The task is to find, among 11 crystals of three elements, a crystal whose effective electron mass is 1.413 mₑ within 0.050 mₑ. I run PBEsol in GPAW for one candidate after another. The table below lists the band gap of each candidate, taken from earlier calculations.

| candidate | band gap (eV) |
|---|---|
| TaAlO4 (C2/c) | 3.209 |
| ZnCd3S4 (Cm) | 1.194 |
| AlGa2As3 (Pm) | 0.782 |
| LiInTe2 (I4/mcm) | 0.371 |
| Cs2SiF6 (Fm-3m) | 7.211 |
| InAsS4 (I-4) | 1.624 |
| Cd3Te2S (I-4m2) | 0.522 |
| AlBi3O6 (R3) | 2.177 |
| Ga2SiSe (I-42d) | 0.920 |
| Ge3Sn3N8 (C2) | 0.581 |
| Na2Ag3Cl5 (C2/m) | 1.570 |

To pick candidates, I rely on what earlier results show for crystals of three elements: those with a larger band gap mostly have a larger effective electron mass.

The first candidate is Na2Ag3Cl5, and its effective electron mass comes out as 0.315 mₑ. Since the value is too low, I move to TaAlO4, whose band gap is larger at 3.209 eV. The result is 2.703 mₑ. A straight line through the last two results puts the target at a band gap of about 2.324 eV. Of the candidates left, AlBi3O6 comes nearest (2.177 eV), and it gives 1.413 mₑ. This is the crystal I was looking for, so the search ends after three runs.